Using PBEsol in SIESTA, I searched for the thickness of a film with (11-20) faces at which MgZnCdO3 (P3m1) has a band gap of 1.146 eV, within 0.020 eV. The answer has to come from runs at 4.6, 6.2, 7.7 and 9.3 Å, as I cannot run at any other setting.

At 7.7 Å, the first run gives 0.964 eV. The value is too low. With a single run the direction is not yet clear, so I tried 4.6 Å next, which gives 1.142 eV. This is within the tolerance, so I ended the search here.